### Matching a set elastic constant C13 among crystals of space group R-3m

This search covers 12 crystals of space group R-3m. It seeks an elastic constant C13 of 33.5 GPa (tolerance 4.0 GPa) and calculates it with PBEsol in the unnamed code for one candidate at a time.

The volume per atom of each candidate, known from earlier calculations:

| candidate | volume per atom (Å³) |
|---|---|
| Cs2Sn2O3 | 25.5 |
| YHfN2 | 12.6 |
| Zn3Ga2 | 16.4 |
| Mg2GaIn3O8 | 12.2 |
| Nb2Mo3 | 16.1 |
| MgAl | 19.1 |
| AlMo | 15.3 |
| Sr3V2O8 | 13.8 |
| MgGeN2 | 9.5 |
| ZrSn3Te8 | 30.9 |
| Ga3AlN4 | 9.1 |
| Mg3Sn2S2 | 22.1 |

Guide for crystals of space group R-3m, from earlier results: a larger volume per atom mostly comes with a lower elastic constant C13. The search starts with Ga3AlN4, which gives 83.7 GPa. Too high, so next is AlMo, with its larger volume per atom (15.3 Å³). It comes out at 101.3 GPa. Against the rule of thumb, AlMo moved the result away from the target, so volume per atom alone does not decide. The search continues. Since the result is too high, Cs2Sn2O3 comes next. Its volume per atom of 25.5 Å³ is larger. The calculation gives 3.7 GPa. A linear estimate gives a volume per atom of about 22.4 Å³. The closest remaining candidate is Mg3Sn2S2, at 22.1 Å³, with 32.9 GPa. This is the crystal that was sought, and the search ends.